Target: an electronic permittivity of 2.52, within 0.04. The candidates are 8 crystals that contain caesium. We run PBE calculations in Quantum ESPRESSO, one crystal after another.

For each candidate, the minimum direct gap is known from earlier calculations. The table lists these values.

```
candidate  structure  minimum direct gap (eV)
CsNaCl2         R-3m                    4.604
CsBr       rock salt                    4.274
CsH        CsCl type                    2.766
Cs2PdCl6       Fm-3m                    1.440
CsTlHBr         P4mm                    1.822
CsNaSe        P4/nmm                    2.128
Cs2GeCl6       Fm-3m                    2.169
Cs3BrCl2        Immm                    4.481
```

Among crystals that contain caesium, a larger minimum direct gap mostly goes with a lower electronic permittivity. This comes from earlier results. It helps us pick the next candidate. The search begins with CsTlHBr, which gives 3.59. Above target. The next choice is CsBr, with a larger minimum direct gap of 4.274 eV. Its result is 2.51. This crystal meets the target of 2.52 within the tolerance. We stop here, after two runs.